# Selection of crystals that contain tin with a given band gap

Which of 11 crystals that contain tin has a band gap of 1.853 eV, within 0.100 eV? The band gap is calculated with PBEsol0 in VASP, one candidate at a time. The crystal structures were relaxed beforehand with PBEsol. Each candidate's mean atomic mass is known beforehand and is given here.

```
candidate,structure,mean atomic mass (u)
Sc2ZnSnO6,P-6m2,37.00
Ce2SnO6,P-3m1,54.99
MgSnO3,R-3,38.20
Zr3Sn3N8,R-3m,52.99
SnSiO4,P2_1,35.13
Sn2Pb4Sb2O13,Imm2,72.27
MgSc2SnO6,P-6m2,32.89
SnO2,Pbcn,50.24
ZrHf2Sn3N8,C2/m,65.46
Si2GeSnO8,P1,31.29
CsRbSnI6,F-43m,122.05
```

Since earlier results for crystals that contain tin mostly pair a higher mean atomic mass with a smaller band gap, the candidates are chosen accordingly.

1. The first candidate is SnO2, with a band gap of 3.653 eV.
2. The result exceeds the target. The next candidate therefore has a higher mean atomic mass: ZrHf2Sn3N8 (65.46 u), which gives 1.861 eV.

The search ends with ZrHf2Sn3N8, whose value of 1.861 eV meets the target after two runs.